The question is which biaxial strain in the (111) plane gives InAs (rock salt) a volume per atom of 22.64 Å³, with a tolerance of 0.03 Å³. Runs with r2SCAN in GPAW settle it. The setting must come from the list -0.8, 0, +0.8 and +1.6 %, as these are the only values at which a run is possible.

We start the search at 0 %, which gives 22.84 Å³.

So far the value is too high. Given that stretching a crystal usually gives it more volume, the search turns to -0.8 %, where the calculation yields 22.65 Å³. Here the result reaches the target of 22.64 Å³ within the tolerance, and the search ends.